Tuning the mean nearest-neighbour distance of GaSe (single layer) by share of Se replaced by S

Exercise: at which share of Se replaced by S does the mean nearest-neighbour distance of GaSe (single layer) reach 2.376 Å, within 0.004 Å? Calculations with PET-OMat-S in UPET 0.3.1 answer this. Runs are possible only at 0, 16.7, 66.7, 83.3 and 100 %.

A first run at 0 % yields 2.477 Å. Since the first run sat at the end of the range and came out too high, the search can move in one direction only. Step: 66.7 %, giving 2.385 Å. Right direction, but not far enough. Going on to 83.3 % gives 2.375 Å. This is within the tolerance, and the search stops here, after three runs.